Which of these 12 crystals that contain magnesium has an elastic constant C11 of 123 GPa, within 9 GPa? The elastic constant C11 is calculated with SevenNet-l3i5 in SevenNet 0.13.0, one candidate at a time.

Here is the volume per atom for each candidate, taken from earlier calculations.

```
candidate    structure  volume per atom (Å³)
BaMg2Bi2         P-3m1                 35.15
CaMg2HgSe4         R3m                 23.42
MgRuO3             R-3                 10.82
MgGaInS4           R3m                 22.11
Mg3Zn4O7           R3m                 12.35
MgCdGeSnO6          R3                 11.69
La2MgSiO6       P4/mmm                 11.32
MgSnAs2            R3m                 28.55
Mg3AlGaO6          R3m                 11.15
Mg11Co2          I-43m                 19.50
Mg2Mn2Te3Se       P3m1                 24.77
MgZnAgSi         F-43m                 16.91
```

Earlier results for crystals that contain magnesium show that those with a larger volume per atom mostly have a lower elastic constant C11. This helps decide which candidate to try next.

1. The first candidate is MgRuO3, with an elastic constant C11 of 211 GPa.
2. Since that is too high, we pick MgZnAgSi, whose volume per atom is larger at 16.91 Å³. Its result is 54 GPa.
3. Going by a linear estimate through the last two results, the target needs a volume per atom of about 14.23 Å³. Next is Mg3Zn4O7, closest at 12.35 Å³, which gives 201 GPa.

We stopped here without finding a suitable crystal. Judging by the data collected and the rule that guided the choices, a volume per atom from 12.35 Å³ to 16.91 Å³ is what's needed. None of the candidates not yet computed sits in that window. The best we got was 54 GPa, for MgZnAgSi.